A target lattice parameter a among crystals of space group P6_3mc that contain antimony

This part records a search among 8 crystals of space group P6_3mc that contain antimony for a lattice parameter a of 4.402 Å, within 0.030 Å. Each candidate was calculated on its own with PET-MAD-S 1.6 in UPET 0.3.1.

I already had the mean atomic mass of each candidate. The list follows.

```
candidate	mean atomic mass (u)
BeAgSb	80
NaSnSb	88
VSbC2	49
LiBeSb	46
BeAuSb	109
ScVSbP	62
KSnSb	93
SrIn2SbP	94
```

In my earlier results for crystals of space group P6_3mc that contain antimony, those with a higher mean atomic mass mostly also have a larger lattice parameter a. I used this to guide the choice, but only within crystals of space group P6_3mc that contain antimony.

The first candidate was ScVSbP. Its lattice parameter a came out as 3.634 Å.

Since the result was too low, the next candidate needed a higher mean atomic mass. I chose BeAuSb, with 109 u, and got 4.374 Å.

The value is close enough to 4.402 Å, so this crystal is the one I wanted, found after two runs.